I searched 11 crystals of space group Immm for a mean nearest-neighbour distance of 2.39 Å within 0.02 Å. The mean nearest-neighbour distance of each candidate was computed individually with SevenNet-l3i5 in SevenNet.

The mean atomic mass of each candidate is already known and is listed below.

<table>
<tr><th>candidate</th><th>mean atomic mass (u)</th></tr>
<tr><td>Al3GaTe3Se</td><td>77</td></tr>
<tr><td>Nb2CrN3</td><td>47</td></tr>
<tr><td>Zr3HfO8</td><td>48</td></tr>
<tr><td>Y2InN3</td><td>56</td></tr>
<tr><td>Li2PdSe2</td><td>56</td></tr>
<tr><td>RbO</td><td>51</td></tr>
<tr><td>Co2Ir</td><td>103</td></tr>
<tr><td>CrB4</td><td>19</td></tr>
<tr><td>Ti2MoN3</td><td>39</td></tr>
<tr><td>YSc2N3</td><td>37</td></tr>
<tr><td>V3CrO8</td><td>28</td></tr>
</table>

The choice was guided by earlier results for crystals of space group Immm, in which a higher mean atomic mass mostly came with a larger mean nearest-neighbour distance. A first calculation for Zr3HfO8 gave 2.11 Å. To bring the value up, I chose Al3GaTe3Se, whose mean atomic mass is higher at 77 u. Its result was 2.78 Å. With the result too high, a lower mean atomic mass was called for, and RbO (51 u) came next, giving 2.18 Å. As the result was below the target, the next candidate needed a higher mean atomic mass. Y2InN3, with 56 u, gave 2.40 Å. With this result inside the tolerance, this crystal is the one sought, found after four runs.